Strain along [100] under uniaxial stress as a control on the density of FeNi (Fmmm)

This search targets a density of 8.802 g/cm³, within 0.007 g/cm³, for FeNi (Fmmm). The variable is the strain along [100] under uniaxial stress, and PBEsol calculations in the unnamed code supply each value. Runs are available at -2, -1, 0, +1 and +2 % and at no other settings.

A first run at +1 % returns 8.767 g/cm³. The value so far is too low. Since stretching a crystal usually lowers its density, the search moves to 0 %, which gives 8.803 g/cm³. With 8.803 g/cm³ at 0 %, the search reaches its target of 8.802 g/cm³ after two runs.